At which strain along [111] under uniaxial stress does the density of CsMgF3 (cubic perovskite) reach 4.804 g/cm³, within 0.009 g/cm³? This section answers the question with PBEsol calculations in VASP. Calculations are available only at -3, -1.5, 0, +1.5 and +3 %.

The first run, at 0 %, gives 4.892 g/cm³. So far the value is too high. It is known that stretching a crystal usually lowers its density. The next run accordingly used +1.5 % and obtained 4.849 g/cm³.

A straight line through the last two runs reaches the target at about +3.1 %. The nearest available setting is +3 %, which gives 4.805 g/cm³. The result is close enough to 4.804 g/cm³ to lie within the tolerance, so the search stops here.